Which of the crystals that contain cadmium has the required formation energy

The aim is to find, among 14 crystals that contain cadmium, one with a formation energy of −0.299 eV/atom to within 0.040 eV/atom. Each candidate was calculated in turn with PET-MAD-S 1.6 in UPET 0.3.1. Earlier calculations give the mean nearest-neighbour distance of each candidate:

| candidate | structure | mean nearest-neighbour distance (Å) |
|---|---|---|
| AlCdAgTe3 | Cm | 2.6752 |
| Mg2Cd3Te3Se2 | Cm | 2.6836 |
| ZnCd3Te2S2 | Cmm2 | 2.5278 |
| MgZnCd4S6 | P3m1 | 2.4664 |
| BaCd2TeC | P3m1 | 2.6113 |
| NaCdSi | P4/nmm | 2.8749 |
| ZnCdSn6Te8 | I4/mmm | 3.0533 |
| ZnCd2Br4F2 | P4/mmm | 2.3432 |
| CdAu2SiTe4 | I-42m | 2.6385 |
| Zn4CdSeS4 | R3m | 2.3638 |
| CdSn2Pb2Te5 | P4mm | 3.0673 |
| Cd2SeS | R3m | 2.5740 |
| MgCdSe2 | P6_3mc | 2.5979 |
| Li2CdSiS4 | I-42m | 2.2582 |

Earlier results for crystals that contain cadmium suggest that the formation energy is mostly higher where the mean nearest-neighbour distance is larger, and the search uses this as a guide.

For Li2CdSiS4, the first candidate, the formation energy is −1.156 eV/atom.

Too low. A larger mean nearest-neighbour distance should help, so Mg2Cd3Te3Se2 (2.6836 Å) comes next, giving −0.893 eV/atom.

That is too low, so next is a crystal with a larger mean nearest-neighbour distance: ZnCdSn6Te8, at 3.0533 Å. It gives −0.276 eV/atom.

This meets the target of −0.299 eV/atom, so it is the crystal in question.